## Which share of Zn replaced by Mg gives the wanted volume per atom for Zn5CdO6 (Cm)

Question: at which share of Zn replaced by Mg does the volume per atom of Zn5CdO6 (Cm) come to 12.525 Å³, within 0.010 Å³? I answer it with MACE-MPA-0+D3(BJ) calculations in MACE. I have no settings other than 0, 20, 60, 80 and 100 % to work with.

I begin with 0 % and get 12.802 Å³. I started at one end of the available settings and the value was too high. Every remaining setting lies on one side. With 60 % the value is 12.634 Å³.

A linear estimate gives about 99 %. I take 100 %, the nearest setting, and get 12.523 Å³. That is within the tolerance, so I stop here.